For AlGa3Sb3As (R3m), the biaxial strain in the (0001) plane is changed until the volume per atom is 26.58 Å³, within 0.10 Å³. All runs are done with PET-MAD-S 1.6+D3(BJ) in UPET 0.3.1. Only the values -1.5, 0, +1.5 and +3 % can be sampled in the calculations.

The search begins at 0 %, which gives 26.90 Å³. The value is too high at this point. We moved to −1.5 %, since stretching a crystal usually gives it more volume. The new value is 26.30 Å³. None of the available settings fits. The target of 26.58 Å³ lies between the results of the neighbouring settings −1.5 % and 0 %. Neither is close enough. The best is −1.5 %, which gives 26.30 Å³. By a straight line, the target would be reached at about −0.8 %.